# Crystals of two elements with a prescribed effective electron mass

An effective electron mass of 0.751 mₑ, within 0.040 mₑ, is sought among 12 crystals of two elements, calculating the candidates one by one with PBEsol in SIESTA 5.4.2. The calculations start from structures relaxed earlier with PBE. The minimum direct gap of each candidate, known from earlier calculations, is listed below.

```
candidate,minimum direct gap (eV)
Ta2O5 (Pmmn),2.8
ZrO2 (Pnma),4.1
Ta2O5 (Cm),3.0
GeO2 (Pnma),2.7
Ta3N5 (Cmcm),1.4
Si3N4 (P6_3/m),4.2
Ta2O5 (Pmm2),2.5
TeSe2 (P4_32_12),0.9
SiC11 (Cm),2.4
Nb2O5 (C2/c),2.5
HfO2 (Pnma),4.7
SnO2 (Pa-3),0.4
```

The choice is guided by earlier results for crystals of two elements, in which the effective electron mass is mostly larger where the minimum direct gap is larger.

The calculation for Si3N4, taken first, yields 0.488 mₑ. Since the result is too low, HfO2 is taken next, with its larger minimum direct gap of 4.7 eV. It gives 0.714 mₑ. The result meets the target of 0.751 mₑ within the tolerance, so this is the crystal sought.